**Finding the biaxial strain in the (010) plane that gives a target density for NbWMo2Se8 (Imm2)**

Target: density of NbWMo2Se8 (Imm2) equal to 7.51 g/cm³ within 0.02 g/cm³, varying biaxial strain in the (010) plane. Method PBE+D3(BJ), code VASP 6.6.1. The setting can only take the values -1.5, -0.75, 0, +0.75 and +1.5 %.

I began at 0 % and got 7.60 g/cm³.

The last value is too high, and stretching a crystal usually lowers its density. The next setting is therefore +0.75 %, with a result of 7.51 g/cm³.

The target was 7.51 g/cm³, and this result is within the tolerance, which ends the search.